The question: which of 9 single layers has an electron affinity of 3.31 eV, within 0.07 eV? The electron affinity is calculated with PBE in GPAW 26.7.0, one candidate at a time. Before these calculations, all structures had been relaxed with PBEsol. For each candidate, earlier calculations provide the band gap. These values are collected below.

\begin{tabular}{lr}
\hline
candidate & band gap (eV) \\
\hline
ZrHf2Se2S4 & 0.766 \\
MgHgBr4 & 2.298 \\
AlFeP2S6 & 0.249 \\
TiGeO3 & 1.797 \\
ZrHfS4 & 1.095 \\
NiCl2O8 & 1.669 \\
MgCdBr4 & 3.713 \\
MgZnBr4 & 3.887 \\
Li3Ga2InS6 & 2.495 \\
\hline
\end{tabular}

We know something from earlier results. In single layers, the electron affinity is mostly smaller when the band gap is larger. The search uses this. The first candidate is Li3Ga2InS6. Its electron affinity comes out as 4.43 eV. Too high. The next choice is MgZnBr4, whose band gap is larger, at 3.887 eV. Its result is 3.27 eV. That crystal meets the target of 3.31 eV. The search ends after two runs.